We determine the biaxial strain in the (10-10) plane at which Li2ICl (R-3m) has a band gap of 3.144 eV. The tolerance is 0.008 eV. Calculations use LDA as implemented in VASP 6.6.1. Calculations are available only at -3.6, -2.4, -1.2 and 0 %.

We start at −1.2 %. This gives 3.110 eV. This value is too low. One run does not show the direction, so we try −3.6 %. It gives 2.981 eV.

The last step went the wrong way. We move to the other side, to 0 %. It gives 3.148 eV. With this result inside the tolerance, the search stops.

All runs are listed below in the order in which they were made.

```
strain (%)  band gap (eV)
−1.2                3.110
−3.6                2.981
0                   3.148
```